Among 14 crystals of four elements, we look for a mean nearest-neighbour distance of 2.63 Å. A deviation of up to 0.03 Å is accepted. Candidates are calculated one by one with revPBE, using Quantum ESPRESSO 7.5. The table below gives the mean atomic mass of all candidates. These values are known beforehand.

```
candidate   structure  mean atomic mass (u)
LuGa2InO6          Cm                  52.5
TaAlGe2O6      P4/mmm                  44.9
Nb3AlPtW3          R3                 131.5
LaYAl2O6          R32                  37.8
Hf2NbC2N         P3m1                  81.3
Co2Ru4WMo       P-6m2                 100.2
Hf2TiC2N         P3m1                  73.8
La2AlPtPb2       Imm2                 152.4
SrRu2PbO6        Amm2                  59.3
Ba2ZnTeO6       Fm-3m                  56.4
TiAlMoC         P-3m1                  45.7
Cr6SiSnB          P-6                  52.2
ScGa2InO6          Cm                  39.5
Ca2TaAlO6      P4/mmm                  38.4
```

We use a trend from earlier results. In crystals of four elements, the mean nearest-neighbour distance is mostly larger when the mean atomic mass is higher.

For Hf2NbC2N, the first candidate, the mean nearest-neighbour distance is 2.26 Å. Too low. We move to a higher mean atomic mass and pick La2AlPtPb2, whose mean atomic mass is 152.4 u. This gives 2.94 Å. A straight line through the last two results reaches the target at a mean atomic mass near 120.0 u. The closest candidate still left is Nb3AlPtW3 (131.5 u), which gives 2.61 Å. The result is within the tolerance of the target. We have found the crystal.